Among 13 crystals that contain oxygen, an exciton binding energy of 0.957 eV, within 0.040 eV, is sought. Each candidate is calculated in turn with HSE06+BSE in VASP. The crystal structures had been relaxed with PBEsol before these calculations.

Values of the refractive index at 589 nm with excitons, taken from earlier calculations, are listed for all candidates.

| candidate | refractive index at 589 nm, with excitons |
|---|---|
| MgHfAl2O6 (R3) | 1.97 |
| SiO2 (C222_1) | 1.55 |
| MgSc2HfO6 (R3) | 2.10 |
| Mg2GeO4 (I-42d) | 1.75 |
| HfTiO4 (P2_1/m) | 1.98 |
| MgNb2O6 (C2/m) | 2.17 |
| ZrHfO4 (P2_1/m) | 1.86 |
| KTaO3 (R-3) | 1.95 |
| SiO2 (P3_221) | 1.59 |
| HfSnO4 (P2_1/m) | 1.84 |
| BaMg2O3 (Immm) | 2.02 |
| TiZnO3 (R-3) | 2.42 |
| BaTiO3 (Amm2) | 2.45 |

For crystals that contain oxygen, earlier results link a higher refractive index at 589 nm with excitons to a smaller exciton binding energy in most cases. The choice follows this rule.

1. The search starts with TiZnO3, which gives 0.420 eV.
2. The result lies below the target, so HfTiO4 is tried next, as its refractive index at 589 nm with excitons is lower (1.98). It gives 1.188 eV.
3. Drawing a straight line through the two most recent results points to a refractive index at 589 nm with excitons of roughly 2.11. Among the candidates left, MgSc2HfO6 lies closest, at 2.10, and its calculation returned 0.982 eV.

The result is within the tolerance. This crystal is the one sought, found after three runs.